Required biaxial strain in the (001) plane for a given strain normal to the plane of Sb6Te4Se3S2 (Cm)

Goal: find the biaxial strain in the (001) plane that brings the strain normal to the plane of Sb6Te4Se3S2 (Cm) to -0.96 % within 0.10 %, using PET-OMat-S+D3(BJ) calculations in UPET. Only the following settings can be run: -2, -1, +1 and +2 %.

The first run, at +1 %, gives -0.52 %. Status: the value is too high. From physics, a crystal that is stretched in a plane usually gets thinner across it. I therefore ran +2 % next, which returned -1.00 %.

That is within tolerance, so I stopped there. Exactly -0.96 % would need about +1.92 %, interpolated between the runs.